### Search among crystals that contain bismuth for a given maximum zone-centre phonon frequency without LO shift

This memo covers a search through 14 crystals that contain bismuth for a maximum zone-centre phonon frequency without LO shift of 150.8 cm⁻¹, with a tolerance of 8.0 cm⁻¹. I run PET-MAD-S 1.6 calculations in UPET on one candidate at a time.

For each candidate, the mean nearest-neighbour distance is known from earlier calculations:

\begin{tabular}{lr}
\hline
candidate & mean nearest-neighbour distance (Å) \\
\hline
AlAg6Bi (Pmm2) & 2.8686 \\
Hg2GeSnBi3P (P1) & 2.5993 \\
Ti4AlBiC2 (P-6m2) & 2.3407 \\
TlBiTeSe (R3m) & 3.0936 \\
Ag3Bi2PSe6 (P-3m1) & 2.8308 \\
Zr4GeBi7 (Pm) & 3.0230 \\
Cu2AuBi (F-43m) & 2.8551 \\
TaBiSe4 (I4\_1/a) & 2.5170 \\
BiSbSe4 (P-6m2) & 2.8992 \\
AgBiSe2 (R-3m) & 2.8992 \\
Bi2Sb2Te5Se (Pm) & 3.0050 \\
Pt4Bi7Sb (R3) & 2.7650 \\
NbBiSe4 (Cmmm) & 2.6233 \\
In3BiAs3P (Amm2) & 2.6573 \\
\hline
\end{tabular}

Earlier results for crystals that contain bismuth show that those with a larger mean nearest-neighbour distance mostly have a lower maximum zone-centre phonon frequency without LO shift. This relation guides the choice among the candidates.

I began with TaBiSe4. Its maximum zone-centre phonon frequency without LO shift comes out as 248.2 cm⁻¹. The value lies above the target, which points to a larger mean nearest-neighbour distance. The next candidate is In3BiAs3P, with 2.6573 Å, and it yields 273.4 cm⁻¹. The result for In3BiAs3P moved away from the target, against the rule of thumb, so mean nearest-neighbour distance is not the only factor. I continue the search. Since the result is above the target, I picked a crystal with a larger mean nearest-neighbour distance: Cu2AuBi, at 2.8551 Å. It gives 97.4 cm⁻¹. A straight line through the last two points gives a target mean nearest-neighbour distance of roughly 2.7951 Å. Among those left, Pt4Bi7Sb is closest at 2.7650 Å, and its result is 152.5 cm⁻¹. This is the crystal I was looking for, so the search ends here.